Search over thickness of a film with (0001) faces for a target mean nearest-neighbour distance in TiW2 (CdI2 type)

At which thickness of a film with (0001) faces does the mean nearest-neighbour distance of TiW2 (CdI2 type) come to 2.5696 Å, within 0.0030 Å? The question was answered with PBEsol calculations carried out in VASP. Runs are available at 8.2, 11, 13.7 and 16.5 Å and at no other settings, which means the setting in question can only be one of these.

The first run, at 11 Å, gives 2.6017 Å. Being too high, this value calls for a second run to settle the direction, made at 13.7 Å and giving 2.6275 Å. Since the result moved away from the target, the search turns to the other side, at 8.2 Å, where the value is 2.5714 Å. This lies within the tolerance, so the search ends here after three runs.

Each run mentioned above appears in the table that follows, listed in the sequence in which it was made.

```
thickness (Å)  mean nearest-neighbour distance (Å)
11                                          2.6017
13.7                                        2.6275
8.2                                         2.5714
```